I looked for the share of Ge replaced by Si at which the lattice parameter a of ZrCo6Ge6 (P6/mmm) hits 4.8356 Å (tolerance 0.0070 Å), using LDA in Quantum ESPRESSO. Runs are only available at 0, 33.3, 66.7, 83.3 and 100 %.

A first run at 0 % gives 4.9485 Å. The value from the first run, at the edge of the available settings, is too high. That leaves one direction only, and 66.7 % gives 4.8605 Å. A linear estimate from the last two runs points to about 86 %, so I ran the nearest setting, 83.3 %: 4.8390 Å. Close enough to 4.8356 Å, so that ends the search after three runs.

The table lists every run from above in the order it was made.

```
share replaced (%)	a (Å)
0	4.9485
66.7	4.8605
83.3	4.8390
```